Among 10 crystals that contain cadmium, we are looking for one with a maximum zone-centre phonon frequency without LO shift of 709 cm⁻¹, within 20 cm⁻¹. We compute the maximum zone-centre phonon frequency without LO shift for one crystal after another, using MACE-MPA-0 in MACE. From earlier calculations, we already know the bulk modulus of each candidate:

| candidate | structure | bulk modulus (GPa) |
|---|---|---|
| TiCdN2 | I-42d | 140.9 |
| MnCdSn2O6 | R3 | 139.2 |
| Mg2ZnCdS4 | Pm | 56.5 |
| VCd2Rh | Heusler | 98.5 |
| Cd3HgSeS3 | P3m1 | 46.7 |
| CaZn5CdFe5 | P3m1 | 76.1 |
| ZrCdO3 | R3c | 159.4 |
| CaCdPtSn | Amm2 | 62.4 |
| AlCd2Cu | Pm | 57.9 |
| HfCd2SnO6 | P4/m | 169.7 |

Earlier results for crystals that contain cadmium show that those with a higher bulk modulus mostly have a higher maximum zone-centre phonon frequency without LO shift, and we use this to guide the choice.

The first candidate is MnCdSn2O6, which gives 578 cm⁻¹. As the result falls short of the target, HfCd2SnO6, with a higher bulk modulus of 169.7 GPa, is calculated next and gives 718 cm⁻¹. This result is close enough to 709 cm⁻¹, which makes it the crystal we were after.